At which pressure does the change in volume per atom of KLaHfTiO6 (F-43m) reach −1.063 %, within 0.100 %? I answer this question with PET-OMAD-S calculations in UPET. The settings at which I am able to carry out runs are 2, 4, 6 and 8 GPa.

I start with a run at 4 GPa and obtain −2.119 %. This falls short of the target. To learn which way the value moves, I need a second run, and at 6 GPa I get −3.041 %. If I draw a straight line through the last two results, it meets the target near 1.7 GPa. I run the closest available setting, 2 GPa, and obtain −1.113 %. That meets the tolerance, and the search is complete.